The question here is at which pressure the mean nearest-neighbour distance of AlAsO3 (R3m) reaches 1.8412 Å, within 0.0008 Å. We answer it with calculations using SevenNet-l3i5+D3(BJ) in SevenNet. Calculations are available only at the following settings: 0, 1.5, 3, 4.5 and 6 GPa.

The first run, at 0 GPa, gives 1.8514 Å. Given that the value is too high and that pressure usually brings the atoms closer together, the appropriate next setting is 1.5 GPa. It yields 1.8472 Å. The last two runs, joined by a straight line, point to about 3.6 GPa. The nearest available setting is 3 GPa. It gives 1.8430 Å. The step helped but did not reach the target, so we continue in the same direction to 4.5 GPa. The result is 1.8389 Å. The target of 1.8412 Å lies between the results for 3 GPa and 4.5 GPa, two neighbouring settings, and neither comes close enough. The best available is 3 GPa at 1.8430 Å. Interpolating linearly between them puts the target at roughly 3.7 GPa.

The runs described so far are summarised below, in the order in which they were made.

| pressure (GPa) | mean nearest-neighbour distance (Å) |
|---|---|
| 0 | 1.8514 |
| 1.5 | 1.8472 |
| 3 | 1.8430 |
| 4.5 | 1.8389 |